Which of these 11 crystals of the CsCl type has a bulk modulus of 370.1 GPa, within 10.0 GPa? To find out, I calculate the bulk modulus for one candidate at a time with SevenNet-l3i5 in SevenNet.

From earlier calculations, the mean nearest-neighbour distance of each candidate is already known. Here they are:

| candidate | mean nearest-neighbour distance (Å) |
|---|---|
| AlRh | 2.60 |
| SrMg | 3.63 |
| SrCd | 3.53 |
| RuSi | 2.55 |
| MnNi | 2.53 |
| ScRu | 2.78 |
| AlNi | 2.50 |
| AlIr | 2.61 |
| AlCo | 2.47 |
| NiB | 2.15 |
| FeSi | 2.40 |

Among crystals of the CsCl type, a larger mean nearest-neighbour distance has mostly gone with a lower bulk modulus in earlier results. That helped decide which candidate to try.

1. First came RuSi. Its bulk modulus came out at 278.2 GPa.
2. Since the result is below the target, I moved to a smaller mean nearest-neighbour distance and took NiB (2.15 Å), which gave 364.4 GPa.

That matches the target of 370.1 GPa within the tolerance, so this is the crystal I was looking for. It took two runs to find it.